# Finding the share of Si replaced by Ge that gives SiC (single layer) a chosen mean nearest-neighbour distance

Suppose we want the mean nearest-neighbour distance of SiC (single layer) to be 1.7928 Å, within 0.0030 Å. At which share of Si replaced by Ge does this happen? We find out through calculations with PET-MAD-S 1.6, run in UPET. Only 0, 25, 50, 75 and 100 % are available as settings for the runs, and any answer must be chosen from among them.

To get started, we calculate at 75 % and obtain 1.8201 Å.

So far the result is too high. With only one point we do not know which way the setting should move, so a second run at 100 % follows, giving 1.8600 Å.

A linear estimate from the last two runs points to roughly 58 %. The nearest setting we can use is 50 %, which gives 1.8018 Å.

The value moved toward the target without reaching it, so we take a further step to 25 %. The result is 1.7940 Å.

The result lies within the tolerance, which means the search is finished. Reaching 1.7928 Å took four runs.